The target is a Debye temperature of 134.5 K, within 6.0 K, among 10 crystals that contain nickel. Calculations with SevenNet-0 in SevenNet were done for one candidate at a time.

Earlier calculations give the volume per atom for every candidate, as shown in the following table.

| candidate | structure | volume per atom (Å³) |
|---|---|---|
| CoNi2PtSi4 | Pm | 12.840 |
| MnCd2NiS4 | P3m1 | 22.142 |
| ZnNiTe2 | R3m | 26.222 |
| Ni2PdPt | I4/mmm | 13.347 |
| NbNi6Mo | P-6m2 | 12.089 |
| Mn2Fe3Ni4Pd | P4mm | 11.998 |
| Fe2CoNi3Pd2 | C2/m | 12.146 |
| NiPdSi | P3m1 | 13.363 |
| LiNi6P4 | P-6m2 | 11.829 |
| Ni6Pt2Si7Ge | Pm | 13.173 |

Among crystals that contain nickel, previous results show that the Debye temperature is mostly lower where the volume per atom is larger, so the choice was guided by the volume per atom.

1. The calculation for Ni6Pt2Si7Ge, the first candidate, gives 307.3 K.
2. As this is too high, a crystal with a larger volume per atom was needed, and MnCd2NiS4, at 22.142 Å³, gives 206.6 K.
3. Since the result is too high, I moved to ZnNiTe2, whose volume per atom is larger at 26.222 Å³, and this gives 135.8 K.

This is within the tolerance, so this crystal is the one that was being looked for.